The following runs, performed with PBEsol in VASP, seek the biaxial strain in the (0001) plane that brings the density of Sc3InN4 (R-3m) to 5.49 g/cm³, with a tolerance of 0.01 g/cm³. Calculations are available only at the following settings: -3, -2, -1 and 0 %.

The first run, at -2 %, gives 5.67 g/cm³. So far the result is too high. It is known that stretching a crystal usually lowers its density. The search therefore moves to 0 %, which yields 5.50 g/cm³. This is close enough to the target of 5.49 g/cm³ to satisfy the tolerance. The search therefore ends, having required two runs.